At which biaxial strain in the (100) plane does the minimum direct gap of LiH2ClO (Cmcm) reach 6.85 eV, within 0.01 eV? We answer this with HSE06 calculations in VASP 6.6.1. The structures used here had already been relaxed with another method, PBE. Only -0.75, 0, +0.75 and +1.5 % can be chosen as settings for a run.

The first run, at 0 %, gives 6.82 eV.

We are below the target and need a second point to find the direction. At +0.75 % the result is 6.78 eV.

Fitting a straight line through the last two results gives about -0.56 %. The next run is at -0.75 %, as close as we can get, and it gives 6.85 eV.

This is close enough to 6.85 eV, so the search is complete after three runs.